Which biaxial strain in the (001) plane gives GaCuSe2 (I-42d) a maximum zone-centre phonon frequency without LO shift of 242 cm⁻¹, within 1 cm⁻¹? This is found by calculation, with PET-OMAD-S in UPET 0.3.1. The choice is restricted to -1.6, -0.8, 0, +0.8 and +1.6 %.

The search begins at 0 %, which gives 239 cm⁻¹. This falls short, but a single run gives no direction. A second run, at +1.6 %, gives 233 cm⁻¹. On a linear estimate the target lies at about -0.80 %. The nearest setting that can be used is -0.8 %. It gives 242 cm⁻¹. This is close enough, and the search ends.